Which of 8 crystals of space group I-4 that contain selenium has a lattice parameter a of 5.875 Å, to within 0.010 Å? To answer this, the lattice parameter a is calculated candidate by candidate with PBE+D3(BJ), using CP2K 2026.2.

The candidates are listed below together with their mean atomic mass, which is known beforehand.

```
candidate   mean atomic mass (u)
GaCu2BSe4                   65.4
CdCu2SiSe4                  72.9
In2CdSe4                    94.0
InCuGeSe4                   81.0
Cu2ZnSnSe4                  78.4
Li2CdSiSe4                  58.8
CdAu2SiSe4                 106.3
CdAg2SiSe4                  84.0
```

The choice of candidate follows a trend seen in earlier results for crystals of space group I-4 that contain selenium: where the mean atomic mass is higher, the lattice parameter a is mostly larger as well.

The first candidate is CdAu2SiSe4, for which the lattice parameter a comes out as 5.907 Å.

Since the result lies above the target, we turn to a crystal with a lower mean atomic mass, namely In2CdSe4 at 94.0 u. It gives 5.874 Å.

Since the value falls inside the tolerance, the search ends here with this crystal as the one sought.